Out of 9 crystals of two elements, I want one whose minimum direct gap comes to 2.42 eV within 0.06 eV. The calculations use HISS in the unnamed plane-wave code, and I do them for one candidate at a time.

Known values of the mean atomic mass for all candidates:

| candidate | structure | mean atomic mass (u) |
|---|---|---|
| SiC | P3m1 | 20.0 |
| Ga4C3 | R-3m | 45.0 |
| BaSe3 | P-42_1m | 93.6 |
| Mg2Si | antifluorite | 25.6 |
| BeSe | NiAs type | 44.0 |
| PtN2 | Pa-3 | 74.4 |
| ZnS | R3m | 48.7 |
| MgO | wurtzite | 20.2 |
| ZnS | P6_3mc | 48.7 |

Earlier results for crystals of two elements show that those with a higher mean atomic mass mostly have a smaller minimum direct gap. This relation guides the choice among the candidates.

I began with ZnS (R3m). Its minimum direct gap comes out as 3.96 eV. Since the result is above the target, I picked a crystal with a higher mean atomic mass: PtN2, at 74.4 u. It gives 3.75 eV. Above the target, so next comes BaSe3, whose mean atomic mass is higher at 93.6 u. It gives 2.41 eV. This crystal meets the criterion, so I stopped after three runs.